At which biaxial strain in the (100) plane does the volume per atom of Co2PtSi6 (Immm) reach 13.328 Å³, within 0.020 Å³? This is answered by calculations with PBEsol in VASP. We can perform runs at -2.25, -1.5, -0.75 and 0 %, but at no other settings.

The first run, at -0.75 %, gives 13.429 Å³.

So far the result is too high. It is known that stretching a crystal usually gives it more volume. The search therefore continues with -1.5 %, and the calculation returns 13.325 Å³. This value satisfies the tolerance, so the protocol stops at this point.